### Band gap of GaInSeS2 (Cmc2_1) as a function of strain along [010] under uniaxial stress

This search determines the strain along [010] under uniaxial stress that gives GaInSeS2 (Cmc2_1) a band gap of 1.865 eV within 0.004 eV. Each run is an r2SCAN+D3(BJ) calculation in the unnamed plane-wave code. No runs can be made at settings other than -2.25, -1.5, -0.75 and 0 %.

Starting at 0 %, the result is 1.956 eV. The first run used the setting at one end of the range. Its value was too high. Only settings on one side are left, so -0.75 % is next. It gives 1.927 eV. The linear estimate from the last two runs is about -2.35 %. The closest setting that can be run is -2.25 %, and it gives 1.867 eV. This run is within the tolerance. No further settings are tried.